For Sc5AlN6 (C2/m), we look for the biaxial strain in the (001) plane at which the in-plane stress equals 9.4 GPa to within 1.0 GPa. Each run uses PBE in VASP. We can run the calculation at -2, -1, +1 and +2 %, but not at any other setting.

We start at −1 % and obtain −4.9 GPa. Setting +2 % is tried next and gives 8.8 GPa. The choice follows from the last result being too low, since more stretching needs more tensile stress. The result is close enough to 9.4 GPa, and no further runs are needed.